The question was at which strain along [0001] under uniaxial stress the minimum direct gap of AlIn2P3 (P3m1) reached 0.784 eV, within 0.010 eV. We answered it with LDA calculations in Quantum ESPRESSO. We did not relax the structures here. That had been done earlier with PBE. We could run the calculations at -1.6, -0.8, 0, +0.8 and +1.6 % and at no other settings.

At 0 %, the first run gave 0.840 eV.
This was too high. With one run only, the direction was unknown. A run at +0.8 % gave 0.782 eV.
This lay within the tolerance of the target, so we stopped.